# Screening crystals that contain ruthenium by elastic constant C13

We searched 10 crystals that contain ruthenium for an elastic constant C13 of 96 GPa (tolerance 5 GPa), calculating one candidate after another with CHGNet 0.3.0 in the chgnet package.

From earlier calculations, the candidates have the following mean nearest-neighbour distances:

| candidate | structure | mean nearest-neighbour distance (Å) |
|---|---|---|
| Li4Co3RuO8 | R-3m | 2.01 |
| La2AlRuO6 | P4/mmm | 2.07 |
| PtRu2 | CdI2 type | 2.65 |
| SrTiRu2O6 | P4/mmm | 2.07 |
| TiRu2PbO6 | R3 | 2.06 |
| Fe2RuBiO6 | R3 | 2.06 |
| Sc2FeRuO6 | R3 | 2.04 |
| LaScRuBiO6 | R3 | 2.14 |
| Ru3Mo | Cu3Au type | 2.73 |
| FeRuBi2O6 | R3 | 2.11 |

For crystals that contain ruthenium, earlier results show that a larger mean nearest-neighbour distance mostly goes with a higher elastic constant C13. The choice of candidate follows this.

The first candidate is PtRu2, with an elastic constant C13 of 195 GPa. Too high. A smaller mean nearest-neighbour distance should help, so LaScRuBiO6 (2.14 Å) comes next, giving 97 GPa. So this is the one, and the search is complete after two runs.